To find which of 14 crystals with the rock-salt structure has a minimum direct gap of 3.3 eV within 0.2 eV, candidates are calculated singly with G0W0@LDA in ABINIT 10.8.3. Geometries were taken from a prior relaxation with PBEsol. Known values of the mean atomic mass for all candidates are given below.

```
candidate  mean atomic mass (u)
KI                        83.00
NaCl                      29.22
TlBr                     142.14
KH                        20.05
PbTe                     167.40
KBr                       59.50
TlCl                     119.91
LiCl                      21.20
NaF                       20.99
BN                        12.41
CaO                       28.04
CaS                       36.07
RbI                      106.18
MgTe                      75.95
```

Earlier results for crystals with the rock-salt structure show that those with a higher mean atomic mass mostly have a smaller minimum direct gap. This trend guided the choice of candidates.

First, BN is calculated: 6.8 eV. The result exceeds the target. KI, whose mean atomic mass is higher at 83.00 u, follows and gives 6.1 eV. Too high, so the search moves to a higher mean atomic mass. TlCl, with 119.91 u, gives 3.8 eV. A straight line through the last two points suggests a mean atomic mass of about 127.93 u, so TlBr, with 142.14 u, is next. It gives 3.1 eV. This is the crystal that was looked for, and the search ends.